Which of the crystals that contain oxygen has the wanted onset of strong absorption

Among 9 crystals that contain oxygen, we look for one with an onset of strong absorption within 0.1 eV of 2.0 eV. Calculations with rev-vdW-DF2 in VASP are run for one candidate at a time.

The band gap of the candidates, from earlier calculations, is as follows.

```
candidate         band gap (eV)
GeSnO3 (R-3)               2.68
ScFeO3 (P4mm)              0.62
Ge3SnO6 (R3)               2.94
Ge2O3 (R-3)                2.98
PdGeO3 (C2/m)              0.58
GeSn3O6 (R3)               2.58
SiO2 (CdI2 type)           5.96
RuO4 (C2/c)                2.33
Sn2O3 (R-3)                2.44
```

Earlier results for crystals that contain oxygen show that those with a larger band gap mostly have a higher onset of strong absorption. This guides the choice. The first candidate is SiO2, with an onset of strong absorption of 7.5 eV. Since the value is too high, we choose ScFeO3, whose band gap is smaller, at 0.62 eV. Its result is 1.6 eV. To bring the value up, we pick a crystal whose band gap is larger: RuO4, at 2.33 eV. The result is 2.5 eV. The search therefore ends without a match. Taken together, the results so far and the rule that guided the search place the band gap of the wanted crystal between 0.62 eV and 2.33 eV, yet none of the untried candidates falls in that range. The nearest value came from ScFeO3, at 1.6 eV. This conclusion rests on three runs.